**The pressure at which NiCuRu (Fmm2) reaches the target volume per atom**

For NiCuRu (Fmm2), the volume per atom is to be brought to 12.281 Å³, within 0.040 Å³, by varying the pressure. Calculations with PBE in the unnamed plane-wave code supply the values. Results can be obtained at 0, 5, 10 and 15 GPa, but not at intermediate settings.

Run one is made at 0 GPa and gives 12.581 Å³. The current result is too high, and pressure lowers the volume per atom. This points to 10 GPa as the next setting. The run there gives 12.022 Å³. A straight line through the last two runs reaches the target at about 5.4 GPa. The nearest available setting is 5 GPa, which gives 12.282 Å³. The search ends here, after three runs. The result is within the tolerance.